### Selecting a crystal from crystals of space group F222 by its mean nearest-neighbour distance

I search 10 crystals of space group F222 for a mean nearest-neighbour distance of 2.5697 Å, within 0.0080 Å, calculating each candidate in turn with LDA in GPAW.

For every candidate, the mean atomic mass is known in advance and given below.

| candidate | mean atomic mass (u) |
|---|---|
| TiWSi4 | 57 |
| Zn5Al3 | 51 |
| Al3Cd5 | 80 |
| TiNbSi4 | 42 |
| NbMoSi2Ge2 | 65 |
| TaNbSi4 | 64 |
| TiVSi4 | 35 |
| TiTaSi2Ge2 | 72 |
| TiTaSi4 | 57 |
| HfTaSi4 | 79 |

Among crystals of space group F222, a higher mean atomic mass has mostly gone with a larger mean nearest-neighbour distance in earlier results, and this guides my choice.

The first candidate is TaNbSi4, with a mean nearest-neighbour distance of 2.5299 Å. That is too low, so I take a crystal with a higher mean atomic mass next: TiTaSi2Ge2, whose mean atomic mass is 72 u. It gives 2.5644 Å. The search ends with TiTaSi2Ge2, which gives 2.5644 Å. I needed two runs.